## Finding the share of Al replaced by Sc that gives AlN (zinc blende) the wanted refractive index

Here we search for the share of Al replaced by Sc that gives AlN (zinc blende) a refractive index of 2.586, within 0.020. Each run is a calculation with PBE in VASP 6.6.1. For this question, the runs are limited to 0, 25, 50, 75 and 100 %. Other settings cannot be computed here.

The first run, at 50 %, gives 2.433. Too low. To see which way the value moves, we need a second run, this time at 0 %. It gives 2.149. The linear estimate from the last two runs is about 77 %. The closest setting we can use is 75 %, which gives 2.514. Following a straight line through the last two runs, the target should be at about 90 %. So we try 100 %, the nearest available setting, and get 2.578. That is close enough to the target of 2.586, so the search stops here after four runs.